## The mean nearest-neighbour distance of crystals of space group C2/m and the search for a given value

I searched 11 crystals of space group C2/m for a mean nearest-neighbour distance of 2.599 Å, allowing 0.040 Å. The calculations were made with PBE+D3(BJ) in VASP, one candidate after another.

Each candidate's mean atomic mass, known in advance, is given below:

\begin{tabular}{lr}
\hline
candidate & mean atomic mass (u) \\
\hline
AlCl3 & 33.3 \\
HfSnS4 & 70.9 \\
LiAsBr4 & 66.9 \\
GeSnSe4 & 84.5 \\
NiPS3 & 37.2 \\
ZrHf4S10 & 75.1 \\
AgPH2O2 & 28.8 \\
V2O5 & 26.0 \\
HfPtSe4 & 114.9 \\
HfTaSi2O8 & 45.3 \\
MgZnH4O4 & 15.8 \\
\hline
\end{tabular}

To choose the next candidate, I relied on earlier results for crystals of space group C2/m: those with a higher mean atomic mass mostly show a larger mean nearest-neighbour distance. I began with HfSnS4, whose mean nearest-neighbour distance came out as 2.547 Å. This value is too low. A higher mean atomic mass was called for, so I chose ZrHf4S10, at 75.1 u, which gave 2.536 Å. Against the rule of thumb, ZrHf4S10 took the value away from the target, which shows that the mean atomic mass is not all that counts. The search continued from there. As the value was too low, I moved to GeSnSe4, whose mean atomic mass of 84.5 u is higher. It gave 2.612 Å. This is the crystal sought. The search took three runs in total.